A target volume per atom of 14.907 Å³ for Ti2PbC (P6_3/mmc), within 0.030 Å³, is approached by varying the biaxial strain in the (0001) plane, with each run computed using PET-OMAD-S in UPET. Runs could be performed at -1.5, -0.75, 0, +0.75 and +1.5 % only.

A value of 15.536 Å³ results from the initial calculation at +1.5 %. 0 % was tried next, because the value so far was too high and stretching a crystal usually gives it more volume. It gave 15.207 Å³. From a straight line through the two most recent results, the target is expected at about -1.37 %. At -1.5 %, the nearest available setting, 14.926 Å³ is obtained. The tolerance is therefore satisfied, and the search was completed after three runs.